This example shows how to search for the strain along [100] under uniaxial stress that brings the mean nearest-neighbour distance of HfTi5N6 (C2/m) to 2.1166 Å, within 0.0005 Å. Each run is a MACE-MPA-0 calculation in MACE. Each calculation has to use one of the settings listed here: -1.6, -0.8, 0, +0.8 and +1.6 %.

At 0 %, the first run comes out at 2.1140 Å. So far the value is too low. Since stretching a crystal usually moves its atoms apart, the next setting to try is +0.8 %, which gives 2.1165 Å. This lies within the tolerance, so the search is finished after two runs.